The mean nearest-neighbour distance of Sn2Bi2O7 (Fd-3m) should come to 2.106 Å, within 0.006 Å. The share of Sn replaced by Ge that achieves this is sought with PBE in VASP. Runs are possible only at 0, 25, 50, 75 and 100 %.

A first calculation at 75 % returns 2.042 Å. Too low so far. With a single point the direction is unknown, so 100 % is tried next, giving 2.037 Å.

Moving that way was a mistake. A run at 50 %, on the other side, yields 2.067 Å. The change helped but did not suffice. At 25 %, further along, the value is 2.106 Å. Here the search ends, since the result is within the tolerance.